For WMoS4 (Pmma), we want to find the pressure at which the minimum direct gap comes to 1.396 eV, within 0.007 eV. We answer this with calculations using PBE+D3(BJ) in the unnamed plane-wave code. Only the following settings are open to us for calculations: 0, 1, 2, 3 and 4 GPa. Any answer must come from one of these.

We begin at 0 GPa. This first run gives 1.436 eV. A value that is too high at an extreme setting narrows the search a good deal: only the settings on one side are left. Following this, we move on to 1 GPa. The calculation gives 1.395 eV.

We have reached 1.396 eV within the tolerance, and the search ends here. To hit 1.396 eV exactly, we would need a setting of about 0.98 GPa, as an interpolation between the runs shows.